## Biaxial strain in the (110) plane needed to reach a target density in CsCl (CsCl type)

For CsCl (CsCl type), the question is which biaxial strain in the (110) plane gives a density of 3.76 g/cm³, within 0.01 g/cm³. Calculations with PBE, run in VASP 6.6.1, are used to answer it. Calculations are available only at the following settings: -0.75, 0, +0.75 and +1.5 %.

At -0.75 %, the starting point, the result is 3.79 g/cm³. Because stretching a crystal usually lowers its density, a result that is too high tells us which side to search on. The next run uses 0 % and gives 3.76 g/cm³. Since this lies within the tolerance, the search is finished.